In this example, the question is at which pressure the minimum direct gap of ZnSn3O4 (P4mm) reaches 1.52 eV, within 0.01 eV. To answer it, we run calculations with LDA in GPAW. Before these calculations, the crystal structures had been relaxed with rev-vdW-DF2. You cannot pick any value you like here. Runs are possible at 0, 0.5, 1 and 2 GPa, and at no other settings.

At 0 GPa, the first run comes out at 1.64 eV.
The first run already used a setting at the end of the range, and its value came out too high. That leaves only the settings on one side of it, so the next run uses 0.5 GPa. It gives 1.63 eV.
Right direction, not far enough. So the next setting is 2 GPa, and the result is 1.52 eV.
Since this lies within the tolerance, no further runs are needed.

Here is a summary of all the runs, arranged in the order in which they were performed.

\begin{tabular}{lr}
\hline
pressure (GPa) & minimum direct gap (eV) \\
\hline
0 & 1.64 \\
0.5 & 1.63 \\
2 & 1.52 \\
\hline
\end{tabular}